Search among crystals that contain silicon for a given maximum zone-centre phonon frequency without LO shift

This entry seeks a crystal with a maximum zone-centre phonon frequency without LO shift of 852.55 cm⁻¹, within 20.00 cm⁻¹, among 11 crystals that contain silicon. Each candidate is calculated in turn with PET-OMat-S+D3(BJ), using UPET 0.3.1.

The following table gives, for each candidate, the mean nearest-neighbour distance as found in earlier calculations.

| candidate | structure | mean nearest-neighbour distance (Å) |
|---|---|---|
| WMoSi4 | P2 | 2.54 |
| MoSi2 | P6_422 | 2.53 |
| SiSnSe2S2 | Pm | 2.44 |
| Zr3Si3N8 | R3 | 1.81 |
| SnSiO4 | Cmmm | 1.84 |
| SiO2 | P3_121 | 1.62 |
| Cs3La3Si2Cl4 | Cc | 3.04 |
| TiSiO4 | Cmmm | 1.83 |
| HfSiO4 | Cmmm | 1.85 |
| SiGeSn2 | R3m | 2.62 |
| Zr3Si3N8 | P-6 | 1.83 |

In earlier results for crystals that contain silicon, those with a larger mean nearest-neighbour distance have mostly shown a lower maximum zone-centre phonon frequency without LO shift. The search makes use of this.

SiSnSe2S2 is taken first. Its maximum zone-centre phonon frequency without LO shift is 424.30 cm⁻¹.

With the result below the target, Zr3Si3N8 (R3) follows, having a mean nearest-neighbour distance of 1.81 Å, which is smaller. Its result is 902.53 cm⁻¹.

A straight line through the last two results puts the target at a mean nearest-neighbour distance of about 1.88 Å. Of the candidates left, HfSiO4 comes nearest (1.85 Å), and it gives 850.82 cm⁻¹.

That result is within the tolerance, and this crystal is therefore the one sought.